At what biaxial strain in the (100) plane does HfSnSe4 (C2/m) reach a volume per atom of 25.6 Å³, to within 0.1 Å³? I run PBE+D3(BJ) calculations in VASP to answer that. The available runs cover 0, +1.2, +2.4 and +3.6 %, with nothing in between.

My first run is at 0 %. It gives 25.2 Å³. At this point the result is too low, and stretching a crystal usually gives it more volume. That points to +1.2 %, and the run there gives 25.6 Å³. That is within the tolerance, and the search stops here.